The task is to find, among 10 crystals of space group P6_3mc, a crystal with a basal-plane Drude plasma energy of 1.460 eV within 0.100 eV. We calculate one candidate after another with PBEsol, using VASP 6.6.1. Earlier calculations give the volume per atom of each candidate, as listed below.

\begin{tabular}{lr}
\hline
candidate & volume per atom (Å³) \\
\hline
TaNiGe & 14.118 \\
LuAuSn & 22.012 \\
ScAuGe & 18.194 \\
LiZnGe & 15.833 \\
MgAuSn & 21.903 \\
YAgSn & 22.913 \\
NbNiGe & 14.132 \\
HfNiGe & 15.178 \\
ZrNiGe & 15.530 \\
LuAuGe & 19.468 \\
\hline
\end{tabular}

Earlier results show a trend for crystals of space group P6_3mc. When their volume per atom is larger, their basal-plane Drude plasma energy is mostly higher as well, so I let this guide the choice.

Our first calculation treats MgAuSn and gives a basal-plane Drude plasma energy of 6.292 eV. Because the result is too high, we move to a smaller volume per atom and choose TaNiGe (14.118 Å³). Its result is 1.496 eV. The search stops here, after two runs, because this crystal meets the target closely enough.